The question is which biaxial strain in its plane brings the electron affinity of WMoS4 (single layer) to 4.324 eV, with a tolerance of 0.010 eV. It is answered with PBEsol calculations in ABINIT 10.8.3. The calculations use geometries relaxed earlier with PBE. Only the following settings can be computed: -1, -0.5, 0, +0.5 and +1 %.

A first run at 0 % yields 4.167 eV. The result lies below the target. With only one run the trend is unknown, so +0.5 % is tried next and gives 4.241 eV. From a straight line through the two latest points, the target lies at about +1.06 %. At +1 %, the nearest setting, the result is 4.319 eV. This is within the tolerance, and the search ends here.